Target density of HfP2S6 (Fdd2): scan over biaxial strain in the (001) plane

The aim was to find the biaxial strain in the (001) plane at which the density of HfP2S6 (Fdd2) reached 2.927 g/cm³, within 0.005 g/cm³. This was answered with PBEsol calculations in VASP. No runs were possible between or beyond the listed settings, which were -1, -0.5, 0, +0.5 and +1 %.

The run at -0.5 % came first and gave 2.974 g/cm³. The result up to this point was too high, and stretching a crystal usually lowers its density. The search therefore went on with +0.5 %, which gave 2.927 g/cm³. With this the target was reached within the tolerance. The search took two runs in total.